### Screening crystals of space group Pmm2 for a target Drude plasma energy

The question is which of 13 crystals of space group Pmm2 reaches a Drude plasma energy of 6.00 eV, within 0.10 eV. Each candidate is calculated in turn, with r2SCAN in the unnamed code. The candidates and their volume per atom, as known from earlier calculations, are as follows.

```
candidate  volume per atom (Å³)
WMoSiC                   12.880
NbWC2                    10.974
CuPtMo2                  14.451
WMoSiN                   12.767
VWC2                      9.843
CuIrW2                   14.360
TaWC2                    10.932
TaNbCN                   11.140
InAu3                    18.712
CuIrWMo                  14.289
NiPtMo2                  14.136
PtRhMo2                  14.783
CuAu3                    16.261
```

Earlier results for crystals of space group Pmm2 show a trend. Those with a larger volume per atom mostly have a higher Drude plasma energy. This guides the choice of candidates.

1. The search starts with WMoSiC. Result: 4.18 eV.
2. Below the target. Next candidate: CuAu3, with a larger volume per atom of 16.261 Å³. Result: 8.46 eV.
3. A linear estimate places the target near a volume per atom of 14.318 Å³. The next candidate is CuIrWMo (14.289 Å³), the closest of those remaining, with a result of 5.09 eV.
4. A straight line through the last two results puts the target at a volume per atom of about 14.821 Å³. Of the candidates left, PtRhMo2 comes nearest with 14.783 Å³, and it gives 6.06 eV.

This crystal meets the target. The search is complete.